## RuAs2 (Pnnm): setting the density by biaxial strain in the (001) plane

Goal: find the biaxial strain in the (001) plane at which the density of RuAs2 (Pnnm) reaches 8.111 g/cm³, within 0.020 g/cm³. Calculations with r2SCAN in the unnamed code are used to answer this. Available settings for the runs: 0, +1, +2 and +3 %, and no others.

Run 1, at 0 %, comes out at 8.238 g/cm³. With the value too high and the fact that stretching a crystal usually lowers its density, +1 % is the next setting to run. It yields 8.119 g/cm³. This meets the tolerance. Search finished.